This search concerns HfTi2 (C2/m). We want the strain along [001] under uniaxial stress at which its density is 7.856 g/cm³, within 0.007 g/cm³. All runs use PBE in the unnamed plane-wave code. You can run the calculation at -2.4, -1.2, 0, +1.2 and +2.4 %, but at no other setting.

At 0 %, the first run gives 7.926 g/cm³. With +2.4 % we get 7.858 g/cm³. We chose this setting because the last value was too high and stretching a crystal usually lowers its density. That meets the target of 7.856 g/cm³. No more runs are needed.